This entry records the search for the share of Te replaced by Se at which the electron affinity of BiSbTe3 (single layer) reaches 4.73 eV, within 0.03 eV. Each run is a PBEsol+D3 calculation performed in GPAW 26.7.0. Relaxation of the crystal structures had been carried out beforehand with r2SCAN. Calculations are available only at the following settings: 0, 33.3, 50, 83.3 and 100 %.

The first run, at 100 %, gives 4.91 eV. At the extreme setting used first, the value was too high. This leaves only the settings on one side to be tried. The run at 50 % gives 4.74 eV. This lies within the tolerance around the target of 4.73 eV, and the search ends after two runs.